To identify which of 14 crystals that contain oxygen has a Debye temperature of 234.42 K within 20.00 K, we compute the Debye temperature of individual candidates sequentially with HSE06 in VASP 6.6.1.

The table below lists the previously known mean atomic mass of each candidate.

```
candidate	mean atomic mass (u)
Zr2SiGeO8 (I-4m2)	34
GaBiTeO6 (P312)	56
Y2O3 (P-3m1)	45
SnO2 (I-42d)	50
Sr2LuFeO6 (Fm-3m)	50
Ba2ZrTiO6 (P4mm)	51
SrO (rock salt)	52
Hf2SiGeO8 (I-4m2)	49
Al4CN2O (I-42m)	20
TaAgO3 (cubic perovskite)	67
LaAlO3 (R-3c)	43
SrO (zinc blende)	52
Bi2O3 (P-3m1)	93
ZrSiO4 (I4_1/amd)	31
```

Earlier results for crystals that contain oxygen show that those with a higher mean atomic mass mostly have a lower Debye temperature. This tendency guides the choice of candidates. Calculation of the Debye temperature of Y2O3, the first candidate, gives 420.38 K. The value lies above the target. The next candidate, TaAgO3, has a higher mean atomic mass of 67 u and gives 491.95 K. Contrary to the rule of thumb, TaAgO3 moved the result away from the target. Evidently the mean atomic mass does not account for everything, and the search goes on. With the result too high, Bi2O3 is selected for its higher mean atomic mass (93 u). Its calculated value is 225.82 K. The calculated value for Bi2O3, 225.82 K, fulfils the target of 234.42 K, ending the search after three runs.